**Screening films that contain cadmium for a target ionisation energy**

We have 10 films that contain cadmium and want one whose ionisation energy is 7.582 eV, give or take 0.030 eV. The ionisation energy is calculated with the unnamed code at the r2SCAN level, one crystal at a time. Before these calculations, the crystal structures were relaxed with a different method, PBE.

From earlier calculations we already know the band gap of each candidate:

```
candidate,crystal structure,film,band gap (eV)
MgZnCdO3(11-20),P3m1,6.3 Å,1.3
CdHgS2(11-20),P3m1,8.4 Å,1.6
MgZn3CdGeO6(10-10),–,"10 Å, Ge at the surface",1.6
CdS(10-10),wurtzite,18.1 Å,1.7
V2Cd2O7(110),C2/m,5.5 Å,2.9
MgZn3CdHgO6(10-10),–,"10 Å, Hg at the surface",1.6
MgZn3Cd2O6(10-10),–,"10 Å, Cd at the surface",1.5
ZnCdSe2(11-20),R3m,16.8 Å,1.6
Zn3CdS4(11-20),P3m1,9.8 Å,2.6
ZnCdTeSe(11-20),R3m,19.7 Å,1.5
```

A helpful pattern from earlier results on films that contain cadmium is that a larger band gap usually comes with a higher ionisation energy. We follow it when choosing.

1. The first candidate is CdHgS2(11-20). Its ionisation energy comes out as 6.189 eV.
2. We are below the target, so we go to V2Cd2O7(110), whose band gap is larger at 2.9 eV. This gives 7.584 eV.

The result is near enough to 7.582 eV, and this crystal is the one we wanted.